The task is to find the share of Bi replaced by Sb at which YBi2BrO4 (P4/mmm) has a lattice parameter a of 3.78 Å, within 0.01 Å. The runs use r2SCAN in the unnamed code. Runs can be done only at 0, 25, 50, 75 and 100 %.

A first calculation at 0 % yields 3.88 Å. At the outermost setting the value was already too high. The remaining settings therefore all lie on one side, and 50 % comes next, giving 3.83 Å.

Since the last step helped but fell short, 100 % comes next. It gives 3.79 Å. Result: 100 %, where the value is 3.79 Å. It took three runs to get there.